**Search for the strain along [100] under uniaxial stress that gives Zr2HfTiO8 (I-42m) the wanted uniaxial stress**

Using VASP with PBEsol, a series of runs for Zr2HfTiO8 (I-42m) was made to locate the strain along [100] under uniaxial stress that gives a uniaxial stress of 9.41 GPa to within 1.00 GPa. Only the settings -3, -1.5, +1.5 and +3 % were accessible in the calculations.

A value of 5.03 GPa is obtained in the first run, at +1.5 %. The value obtained so far is too low. Since more stretching needs more tensile stress, the next run uses +3 %, which gives 9.86 GPa. That is close enough to 9.41 GPa, and the search concludes after two runs.